Searching among crystals that contain calcium for a crystal with a given Debye temperature

Problem: which of 8 crystals that contain calcium has a Debye temperature of 443.7 K, within 9.0 K? I calculate the Debye temperature with MACE-MPA-0 in MACE, one candidate at a time.

The mean atomic mass of each candidate is already known and listed below.

```
candidate,structure,mean atomic mass (u)
CaSc2SnO6,R3,34.47
CaLaAl2O6,Fm-3m,32.89
CaTaO3,cubic perovskite,53.80
Sr7Ca,Fm-3m,81.68
SrCaC2O6,R-3,24.77
CaZnO2,P3m1,34.36
Ca3PN,Pm-3m,33.04
Ca4AsPO,I4mm,40.32
```

Among crystals that contain calcium, a higher mean atomic mass has mostly gone with a lower Debye temperature in earlier results, and this guides my choice.

First I calculate CaLaAl2O6: 578.0 K. The result is above the target. Next I try CaTaO3, whose mean atomic mass is higher (53.80 u), and obtain 410.0 K. Since that falls short, I pick Ca4AsPO, with the lower mean atomic mass of 40.32 u. Its result is 417.5 K. The result is below the target. Next I try CaSc2SnO6, whose mean atomic mass is lower (34.47 u), and obtain 557.5 K. Answer: no match found. Going by the results so far and the rule I followed, the mean atomic mass of the wanted crystal should lie between 34.47 u and 40.32 u. No untried candidate falls in this interval. The nearest value came from Ca4AsPO, with 417.5 K.